At which share of Pt replaced by Ni does the transverse speed of sound of TiPtGe (half-Heusler) reach 2.28 km/s, within 0.04 km/s? We answer this with SevenNet-0 calculations in SevenNet. The calculations cover only the settings 0, 25, 50, 75 and 100 %.

We start the search at 0 %, which gives 1.49 km/s. An extreme setting starts the search, and its result falls short of the target. This leaves candidates on one side only. Among them, 25 % comes next and gives 1.65 km/s. The last step goes the right way but not far enough, so we move on to 50 %. It gives 1.74 km/s. Still short of the target after a step in the right direction, we go on to 75 % and obtain 2.05 km/s. A straight line through the two latest runs meets the target near 94 %. The closest setting on offer is 100 %. It returns 2.27 km/s. Here the result reaches the target of 2.28 km/s within the tolerance, and the search ends.